Objective: find the thickness of a film with (010) faces at which the electron affinity of Cd4Se3S (Cm) reaches 3.955 eV within 0.040 eV. Each run is a PBE calculation in SIESTA 5.4.2. Runs are available only at the following settings: 4.3, 6.5, 8.7 and 10.8 Å.

First run: setting 4.3 Å, result 3.581 eV.

The first run used a setting at one end of the available range and gave a value below the target. Only settings on one side remain. The next run uses 8.7 Å and gives 4.187 eV.

The target is bracketed by 4.3 Å and 8.7 Å. Run at 6.5 Å, in between: 3.962 eV.

This value lies within the tolerance around the target of 3.955 eV, so the search stops here.